**Adjusting the pressure to bring MoPBr (P-6m2) to a target density of states near the Fermi level**

At what pressure does the density of states near the Fermi level of MoPBr (P-6m2) reach 0.744 states/eV per atom, within 0.005 states/eV per atom? To be settled by LDA calculations in CP2K. The available settings are 0, 1.5, 3 and 6 GPa. No runs are possible between or beyond them.

Run 1, at 0 GPa, gives 0.844 states/eV per atom. An end setting was used first and its value is too high. Only one side is left to search, and 3 GPa comes next, with 0.783 states/eV per atom. Drawing a straight line through the last two points puts the target near 4.9 GPa. The closest setting on offer is 6 GPa. Result: 0.744 states/eV per atom. That meets the target of 0.744 states/eV per atom within tolerance. No further runs needed.